For SrF2 (fluorite), we want to find the biaxial strain in the (110) plane at which the volume per atom comes to 16.37 Å³, within 0.01 Å³. We answer this with calculations using r2SCAN in the unnamed plane-wave code. To answer this, we work with a short list of settings: -0.5, 0, +0.5 and +1 %. No other settings can be used for the runs.

We begin at 0 %. This first run gives 16.18 Å³.

Let us use what we know from physics. The current value is too low, and stretching a crystal usually gives it more volume. That points us toward +1 %, and the calculation gives 16.37 Å³.

This is within the tolerance, so we stop. In total the search needed two runs.